The aim here is to find the thickness of a film with (010) faces at which Ta3CN2 (Amm2) has a density of states near the Fermi level of 0.373 states/eV per atom, give or take 0.010 states/eV per atom. Each run uses PBEsol in GPAW. The available settings are limited to 4.6, 9.1, 13.7 and 18.3 Å.

The first run, at 18.3 Å, gives 0.349 states/eV per atom. Run one used an extreme setting, and its value was too low. That leaves settings on one side only, and 9.1 Å comes next, giving 0.491 states/eV per atom.

One result is on each side of the target, at 9.1 Å and 18.3 Å. The run at 13.7 Å in between comes out at 0.375 states/eV per atom. That falls within tolerance, which finishes the search in three runs.

The table that follows gathers the runs described above, listed in the order they were made.

```
thickness (Å)  DOS within 0.2 eV of the Fermi level (states/eV per atom)
18.3                                                               0.349
9.1                                                                0.491
13.7                                                               0.375
```